Which of 8 crystals of space group P3m1 that contain oxygen has a minimum direct gap of 1.3 eV, within 0.2 eV? Calculations with LDA in CP2K 2026.2 answer this, one candidate at a time. The table below lists the mean atomic mass, already known, for each of the candidates.

```json
[
  {"candidate": "Si3CO8", "mean atomic mass (u)": 19},
  {"candidate": "CaZn2O3", "mean atomic mass (u)": 36},
  {"candidate": "Mg2ZnCdO4", "mean atomic mass (u)": 36},
  {"candidate": "Mg3ZnO4", "mean atomic mass (u)": 25},
  {"candidate": "CaZn2CdO4", "mean atomic mass (u)": 43},
  {"candidate": "ZrSi3O8", "mean atomic mass (u)": 25},
  {"candidate": "LaAlO3", "mean atomic mass (u)": 43},
  {"candidate": "MgZn2CdO4", "mean atomic mass (u)": 41}
]
```

Earlier results for crystals of space group P3m1 that contain oxygen show that those with a higher mean atomic mass mostly have a smaller minimum direct gap. This guides the choice among the candidates. The search starts with Si3CO8, and the result is 5.3 eV. Since the result exceeds the target, we turn to a higher mean atomic mass and take CaZn2O3, with 36 u, which gives 1.2 eV. The value lies within the tolerance, so this is the crystal the search was meant to find.